## Targeting a prescribed lattice parameter a of Ti2CN (P4/mmm) via the pressure

The target is a lattice parameter a of 2.9668 Å ± 0.0010 Å for Ti2CN (P4/mmm). The pressure is varied and each setting is evaluated with GFN1-xTB in tblite 0.8.0. Calculations are available only at the following settings: 0, 2, 4, 6 and 8 GPa.

The first setting, 0 GPa, yields 2.9962 Å. It is known that pressure usually shortens the lattice parameters. As the value so far is too high, the search moves to 4 GPa, which gives 2.9809 Å. From a straight line through the last two runs, the target lies at about 7.7 GPa. The run at 8 GPa, the closest available setting, gives 2.9667 Å. This lies within the tolerance, and the search ends.

The following table gives each run described above, in the order in which it was made.

| pressure (GPa) | a (Å) |
|---|---|
| 0 | 2.9962 |
| 4 | 2.9809 |
| 8 | 2.9667 |